Searching crystals of space group I4/mmm for a wanted mean nearest-neighbour distance

Problem: which of 14 crystals of space group I4/mmm has a mean nearest-neighbour distance of 2.175 Å, within 0.030 Å? The mean nearest-neighbour distance is calculated with r2SCAN in VASP 6.6.1, one candidate at a time. The mean atomic mass of each candidate is already known:

| candidate | mean atomic mass (u) |
|---|---|
| HgPb2Te2Se | 158.19 |
| Zr4HfN5 | 61.34 |
| ScAu2 | 146.30 |
| LuAl8Cu4 | 49.62 |
| Sr4Sb2O | 87.14 |
| CaPd2P2 | 62.97 |
| Cr2Ga | 57.91 |
| Ca3H2I4 | 69.98 |
| Na2HgO2 | 55.71 |
| Sr2MnO4 | 42.02 |
| Ge4PbS5 | 65.80 |
| K2ZnF4 | 31.37 |
| Au2SeO2 | 100.98 |
| Ca4CBr4 | 54.66 |

Earlier results for crystals of space group I4/mmm show that those with a higher mean atomic mass mostly have a larger mean nearest-neighbour distance. This guides the choice of the next candidate.

Candidate one, CaPd2P2, has a mean nearest-neighbour distance of 2.478 Å.

Since the value is too high, the search moves to a lower mean atomic mass. The choice is K2ZnF4 (31.37 u), which gives 2.191 Å.

Match found. The search is complete after two runs.